### Step by step: choosing the pressure for a wanted volume per atom in KLiNb2O6 (R32)

Our goal was a volume per atom of 11.406 Å³, within 0.040 Å³, for KLiNb2O6 (R32). The question was which pressure gave this, and we found out by calculation with PBEsol in VASP. We could only run calculations at 0, 3, 6 and 12 GPa, so we limited the search to these settings.

As a starting point we chose 0 GPa. The result was 11.903 Å³.

At this point the value was too high. We knew that pressure lowers the volume per atom, so we chose 6 GPa as the next setting, on the side that this pointed to. It gave 11.412 Å³.

This met the target of 11.406 Å³ within the tolerance, so we stopped.